The task is to find the pressure at which BaZrO3 (cubic perovskite) has a band gap of 3.03 eV, to within 0.01 eV. The calculations use PBEsol in CP2K. Only the following settings are available for runs: 0, 3, 6 and 9 GPa.

We begin at 6 GPa and obtain 3.10 eV.

This is too high, and one run cannot tell us which way to go. A second run at 0 GPa gives 3.03 eV.

Since this is within the tolerance, the search is finished after two runs.